Among 11 crystals of four elements, one with a band gap of 2.29 eV (tolerance 0.10 eV) is sought. Each candidate is calculated separately, optB88-vdW in CP2K 2026.2. Geometry relaxation was done separately, with PBEsol. Candidates with their known mean atomic mass:

| candidate | structure | mean atomic mass (u) |
|---|---|---|
| InGaZnO4 | R3m | 44.8 |
| Al6GaBN8 | Pm | 22.2 |
| LaYB6C6 | R3m | 26.1 |
| NiPd2IrGe2 | P-4m2 | 101.5 |
| Cs2HgBiF6 | Fm-3m | 78.9 |
| Ti2Nb2Si3Ge | Pmm2 | 54.8 |
| Al7GaSb4As4 | Cm | 65.3 |
| Ba2ZrTiO6 | Fm-3m | 51.0 |
| SiGeN2O | P2_1 | 28.9 |
| LaYGa2O6 | P4/mmm | 46.3 |
| Ba10Br4N5Cl | R-3m | 89.9 |

Earlier results for crystals of four elements show that those with a higher mean atomic mass mostly have a smaller band gap. This guides the choice of the next candidate. The first candidate is Al6GaBN8. Its band gap comes out as 3.89 eV. Too high, so a crystal with a higher mean atomic mass is next: LaYGa2O6 (mean atomic mass 46.3 u). It gives 3.01 eV. From the last two results on a straight line, the target lies at about 66.0 u in mean atomic mass. The run on Al7GaSb4As4 (65.3 u) gives 0.53 eV. A linear estimate puts the target at a mean atomic mass of about 51.8 u. Ba2ZrTiO6 comes nearest with 51.0 u and yields 2.34 eV. This crystal is the one that was looked for, and the search ends.